The question is which of 9 crystals that contain bromine has an electronic permittivity of 3.399, within 0.040. The electronic permittivity is calculated with PBEsol in VASP 6.6.1, one candidate at a time. Earlier calculations give the band gap for each candidate, as shown below.

```
candidate           band gap (eV)
Na4TlBrCl4 (R-3m)             3.4
Rb2IBrO6 (R3m)                3.1
Rb4BrF3 (Pm-3m)               4.8
KBr (rock salt)               4.3
CsCaI2Br (Pmmm)               3.6
CsZnBr3 (P6_3/mmc)            3.2
Rb3BrCl2 (P-3m1)              4.4
Cs2IBr (Heusler)              4.1
Cs4I3Br (Im-3m)               3.9
```

The choice was guided by earlier results for crystals that contain bromine, in which a larger band gap usually accompanied a lower electronic permittivity.

A calculation for Na4TlBrCl4, the first candidate, yields 3.064.

The result lies below the target, and the search moves to a smaller band gap. For Rb2IBrO6 (3.1 eV) the calculation yields 3.389.

This crystal is therefore the one that was sought, and the search ended there.